# Search over shear strain between [1-100] and [11-20] for a chosen mean nearest-neighbour distance in Mg2PBr (P-6m2)

Aim: find the shear strain between [1-100] and [11-20] at which Mg2PBr (P-6m2) has a mean nearest-neighbour distance of 2.6412 Å, within 0.0007 Å. Calculations with PBEsol in VASP. Only the following settings are open for runs: 0, +1.5, +3 and +4.5 %.

Initial setting 0 %. Result: 2.6466 Å.
The starting setting was the end of the available range, and its value was too high. The search can move in one direction only. Next: +3 %, giving 2.6365 Å.
A linear estimate gives about +1.6 %. Run at +1.5 %, nearest possible: 2.6411 Å.
That meets the target 2.6412 Å within tolerance. Search stopped after three runs.